Among 13 films with (0001) faces, the aim is to find one with a band gap of 5.4 eV, within 0.2 eV. The band gap is calculated with PBEsol in VASP, one candidate at a time. The mean nearest-neighbour distance of every candidate is known from earlier calculations. The following table collects these values.

| candidate | crystal structure | film | mean nearest-neighbour distance (Å) |
|---|---|---|---|
| Al2O3(0001) | R-3c | 13.0 Å | 1.817 |
| Sb(0001) | R-3m | 3.7 Å | 2.938 |
| Te(0001) | P3_121 | 5.9 Å | 3.031 |
| CrSn2(0001) | – | 10 Å, Cr at the surface | 2.787 |
| Ag(0001) | hcp | 7.0 Å | 2.854 |
| Li2Mg(0001) | – | 15 Å, Mg at the surface | 3.057 |
| Ag3Au2Pd3(0001) | – | 9 Å, Pd at the surface | 2.789 |
| Lu2S3(0001) | R-3c | 6.0 Å | 2.498 |
| Cu(0001) | hcp | 12.5 Å | 2.514 |
| YGa3O6(0001) | – | 9 Å, Y at the surface | 1.925 |
| MgTiO3(0001) | – | 9 Å, Mg at the surface | 1.888 |
| CO2(0001) | P3_221 | 7.7 Å | 1.334 |
| Al5InO9(0001) | – | 13 Å, In at the surface | 1.845 |

For films with (0001) faces, the band gap has mostly decreased as the mean nearest-neighbour distance increased in earlier results. The choice of the next candidate follows this pattern. For the first candidate, Ag3Au2Pd3(0001), the band gap is 0.0 eV. Too low a value calls for a smaller mean nearest-neighbour distance. The candidate CO2(0001), with 1.334 Å, is calculated next and gives 5.3 eV. It meets the target of 5.4 eV within the tolerance. The search ends after two runs.